## Finding the pressure that gives Pb2AsI (Amm2) a chosen minimum direct gap

The goal is a minimum direct gap of 0.666 eV for Pb2AsI (Amm2), with a tolerance of 0.006 eV. We vary the pressure and calculate each case with HSE06@PBE in GPAW 26.7.0. A different method, rev-vdW-DF2, was used to relax the structures first. Only a fixed set of settings can be run: 0, 1, 2 and 3 GPa.

The first run, at 0 GPa, gives 0.714 eV.

The first setting tried was the outermost one available. The value it produced was too high. Only one direction is left open. The next run uses 1 GPa and returns 0.670 eV.

That value is near enough to the target, so we stop after two runs.